Crystals of space group R-3m: identification of a crystal with a specified minimum direct gap

Which of 12 crystals of space group R-3m has a minimum direct gap of 0.78 eV, within 0.10 eV? The minimum direct gap is calculated with LDA in FLEUR, one candidate at a time. The crystal structures had been relaxed beforehand with r2SCAN+D3(BJ).

The candidates are listed with their known mean atomic masses:

\begin{tabular}{lr}
\hline
candidate & mean atomic mass (u) \\
\hline
CdBr2 & 90.74 \\
ZnTe & 96.49 \\
Sb2S3 & 67.94 \\
Bi2Te2S & 141.04 \\
ZrS2 & 51.78 \\
Bi2Te3 & 160.15 \\
MgTe & 75.95 \\
La2GeBr2 & 102.05 \\
Bi2Te2Se & 150.43 \\
ScHO2 & 19.49 \\
Bi2Se3 & 130.97 \\
CdCl2 & 61.10 \\
\hline
\end{tabular}

Previous results show that, for crystals of space group R-3m, the mean atomic masses and minimum direct gaps mostly move in opposite directions: a higher mean atomic mass goes with a smaller minimum direct gap. The choice was made accordingly. Starting with CdCl2, a minimum direct gap of 3.35 eV is obtained. Above target, hence a candidate with a higher mean atomic mass: Bi2Se3 (mean atomic mass 130.97 u) gives 0.22 eV. Linear estimate: mean atomic mass about 118.47 u. The closest remaining candidate is La2GeBr2, at 102.05 u. Result: 0.41 eV. Below target, hence a candidate with a lower mean atomic mass: CdBr2 (mean atomic mass 90.74 u) gives 2.66 eV. From a straight line through the latest two points, a mean atomic mass of about 100.19 u is expected. ZnTe (96.49 u) is calculated next: 0.71 eV. This crystal is the one sought, and the search ends here.